Which of these 9 films with (110) faces that contain phosphorus has an electron affinity of 4.51 eV, within 0.03 eV? We calculate the electron affinity one candidate at a time with LDA in CP2K 2026.2. Before these calculations, the structures had been relaxed with PBEsol. We already have the band gap for all candidates from earlier calculations. Here they are.

```
candidate        crystal structure                     film  band gap (eV)
Al7As5P2(110)                    –   14 Å, P at the surface            0.8
GaP(110)               zinc blende                    9.6 Å            0.8
Si4PN3O2(110)                    –    9 Å, P at the surface            1.8
MgSiP2(110)                  I-42d                    8.1 Å            1.1
ScP(110)                 rock salt                    3.7 Å            0.6
AgAsPI(110)                   Pmm2                    5.5 Å            0.3
GaB3P4C8(110)                    –  11 Å, Ga at the surface            0.2
AlGaInSb2P(110)             C222_1                   17.2 Å            0.7
BPC2(110)                        –   11 Å, B at the surface            0.4
```

We can use what is known for films with (110) faces that contain phosphorus. In earlier results, those with a larger band gap mostly had a smaller electron affinity, so that is how we pick. First up is Al7As5P2(110), which gives 4.74 eV. Since that is too high, we choose MgSiP2(110), with a larger band gap of 1.1 eV, and obtain 4.53 eV. That matches the target 4.51 eV within the tolerance, so this is the crystal we wanted.